**Screening of crystals of space group P-6m2 that contain arsenic for a target Fermi velocity**

To identify a crystal with a Fermi velocity of 4.61 ×10⁵ m/s (tolerance 0.10 ×10⁵ m/s) among 11 crystals of space group P-6m2 that contain arsenic, PBEsol calculations were run in GPAW 26.7.0 for one candidate at a time.

The mean atomic mass was already known for every candidate and is listed below.

```
candidate	mean atomic mass (u)
MgNiAsCl	48.3
Ni2AsBr	68.1
Ni2AsP	55.8
Fe2AsCl	55.5
ZnCdAsCl	72.0
Mn2SbAs	76.6
Fe2AsBr	66.6
AlInAs2	72.9
Cd2AsI	106.7
Zn2AsI	83.1
Co2AsI	79.9
```

For crystals of space group P-6m2 that contain arsenic, previous results indicated that a higher mean atomic mass was mostly accompanied by a higher Fermi velocity. This trend was used to choose the next candidate.

Starting with Fe2AsCl, we obtained 1.95 ×10⁵ m/s. The result was too low, so a crystal with a higher mean atomic mass was chosen next: Zn2AsI, with a mean atomic mass of 83.1 u. It gave 5.88 ×10⁵ m/s. Fitting a straight line to the last two points gave a mean atomic mass of roughly 74.2 u for the target. The candidate nearest to this, AlInAs2 (72.9 u), gave 4.66 ×10⁵ m/s. This crystal met the requirement, and the search ended after three runs.